Which of 13 crystals of three elements has an effective electron mass of 0.30 mₑ, within 0.03 mₑ? We calculate the effective electron mass with LDA in GPAW 26.7.0, one candidate at a time. The structures used here were relaxed beforehand with r2SCAN, another method.

Before we start, it helps to look at the band gap of each candidate, which is known from earlier calculations.

| candidate | band gap (eV) |
|---|---|
| Cs2SnCl6 (Fm-3m) | 2.481 |
| Zn2CdSe3 (P3m1) | 0.537 |
| NbBiO4 (Cmc2_1) | 2.131 |
| Ge5Te4S (Cm) | 0.480 |
| Lu3GaO6 (R3) | 3.690 |
| ZrSi4C5 (P3m1) | 0.991 |
| ZnCd3Te4 (Pm) | 0.471 |
| AlGa4As5 (R3m) | 0.478 |
| Li3SbS3 (R-3) | 2.075 |
| Ca3SeS2 (P-6m2) | 1.782 |
| GeC3O8 (C2) | 4.284 |
| Zn2CdSe3 (Cmc2_1) | 0.805 |
| SnSeS (Cc) | 1.343 |

Earlier results for crystals of three elements show that those with a larger band gap mostly have a larger effective electron mass. We can use this to guide our choice. To begin, we take Zn2CdSe3 (P3m1), which gives 0.06 mₑ. We are below the target, so we go to SnSeS, whose band gap of 1.343 eV is larger. This gives 0.25 mₑ. A linear estimate from the last two results suggests a band gap of about 1.555 eV. Among the crystals still left, Ca3SeS2 is nearest, at 1.782 eV. Its result is 0.59 mₑ. The search is now finished, and it has not found the crystal we were after. From the rule behind the search and the values computed so far, the band gap should fall between 1.343 eV and 1.782 eV. Checking the remaining candidates shows that none of them is in this range. The nearest result came from SnSeS, at 0.25 mₑ.